Among 10 crystals of space group P-3m1, we want one with a Fermi velocity of 3.715 ×10⁵ m/s, give or take 0.300 ×10⁵ m/s. The calculations use LDA in VASP and treat one candidate per run.

For each candidate, the volume per atom is already available from earlier calculations. The values are as follows.

| candidate | volume per atom (Å³) |
|---|---|
| LiAuSn2 | 21.1 |
| CoAuSn2 | 18.5 |
| CuAuSn2 | 19.8 |
| AgAuSn2 | 21.9 |
| ZnPtSn2 | 20.2 |
| ZnPtGe2 | 17.2 |
| Pd3Ir | 14.1 |
| NiRu2 | 12.3 |
| InCu3 | 13.8 |
| TiMoN2 | 9.4 |

The search is guided by a trend seen in earlier results for crystals of space group P-3m1. Those with a larger volume per atom mostly also have a higher Fermi velocity. Our first calculation, for AgAuSn2, gives a Fermi velocity of 10.857 ×10⁵ m/s. The target lies below this result, so the search continues with NiRu2, which has a smaller volume per atom of 12.3 Å³. It yields 3.737 ×10⁵ m/s. That settles it after two runs: this crystal is the one we were looking for.